Target: a surface energy of 1.59 J/m², within 0.08 J/m². Candidates: 15 films with (11-20) faces. Each is calculated in turn with PET-MAD-S 1.6 in UPET 0.3.1.

The mean nearest-neighbour distance of each candidate is known from earlier calculations. The table lists them.

<table>
<tr><th>candidate</th><th>crystal structure</th><th>film</th><th>mean nearest-neighbour distance (Å)</th></tr>
<tr><td>AlInAsP(11-20)</td><td>P3m1</td><td>10.3 Å</td><td>2.43</td></tr>
<tr><td>AlAg(11-20)</td><td>WC type</td><td>7.4 Å</td><td>2.71</td></tr>
<tr><td>SrLa(11-20)</td><td>WC type</td><td>3.9 Å</td><td>3.68</td></tr>
<tr><td>BeTe(11-20)</td><td>wurtzite</td><td>12.0 Å</td><td>2.41</td></tr>
<tr><td>InPb(11-20)</td><td>R-3m</td><td>7.0 Å</td><td>3.21</td></tr>
<tr><td>ScVC2(11-20)</td><td>R-3m</td><td>7.7 Å</td><td>2.04</td></tr>
<tr><td>GaAlP2(11-20)</td><td>P3m1</td><td>3.8 Å</td><td>2.29</td></tr>
<tr><td>ScGaN2(11-20)</td><td>P3m1</td><td>10.1 Å</td><td>1.95</td></tr>
<tr><td>BaPtSb(11-20)</td><td>P-6m2</td><td>6.9 Å</td><td>2.88</td></tr>
<tr><td>Mg4AlSb(11-20)</td><td>R-3m</td><td>9.4 Å</td><td>2.78</td></tr>
<tr><td>Ca2SbCl(11-20)</td><td>P3m1</td><td>9.2 Å</td><td>2.83</td></tr>
<tr><td>InAlN2(11-20)</td><td>P3m1</td><td>6.7 Å</td><td>1.90</td></tr>
<tr><td>Zr2CS(11-20)</td><td>P6_3/mmc</td><td>8.5 Å</td><td>2.34</td></tr>
<tr><td>AlInP2(11-20)</td><td>R3m</td><td>8.0 Å</td><td>2.39</td></tr>
<tr><td>Mg4TeSeS2(11-20)</td><td>P3m1</td><td>8.4 Å</td><td>2.46</td></tr>
</table>

For films with (11-20) faces, earlier results indicate that the surface energy is mostly lower where the mean nearest-neighbour distance is larger. The search uses this to decide which candidate to try. The search starts with AlInAsP(11-20). The result is 0.63 J/m². This is too low. The next candidate is InAlN2(11-20), whose mean nearest-neighbour distance is smaller, at 1.90 Å. It gives 1.56 J/m². This crystal meets the target. Done.